Matching a target shear modulus among crystals that contain zirconium

Question: which of 15 crystals that contain zirconium reaches a shear modulus of 143 GPa, within 4 GPa? Candidates are taken one by one and calculated with PET-OMat-S in UPET.

Earlier calculations give the following values of formation energy for the candidates.

```
candidate          formation energy (eV/atom)
Mg2ZrVS6 (R3)                         −1.1889
ZrHf3Ti2N6 (C2/m)                     −1.7823
Zr2RuC (P6_3/mmc)                     −0.4926
ZrCoH2 (Cmmm)                         −0.3088
Zr2Hf2VN5 (R-3m)                      −1.6480
Zr4Al2CN (P312)                       −0.9323
Zr4Si3Ge (P2/m)                       −0.5769
Zr2Hf2NbN5 (Cm)                       −1.6571
ZrNbIr2 (Amm2)                        −0.6745
ZrHfMo2N4 (C2)                        −1.0047
Zr3HfN4 (R-3m)                        −1.8195
ScZrGaAu (F-43m)                      −0.5584
Zr3Al2W3C4 (P3m1)                     −0.4525
ZrPtGe2 (Pmn2_1)                      −0.5728
ZrVSi2 (Pmn2_1)                       −0.6367
```

The choice is guided by a trend seen earlier for crystals that contain zirconium. Those with a higher formation energy mostly show a lower shear modulus.

1. The search begins with Zr4Al2CN, whose shear modulus is 85 GPa.
2. The value falls short, so the next choice is Zr2Hf2VN5, with a lower formation energy of −1.6480 eV/atom. It comes out at 136 GPa.
3. A linear estimate through the last two points gives a formation energy of about −1.7462 eV/atom. The remaining crystal closest to that is ZrHf3Ti2N6, at −1.7823 eV/atom. It comes out at 142 GPa.

This crystal is the one that was looked for, so the search stops here.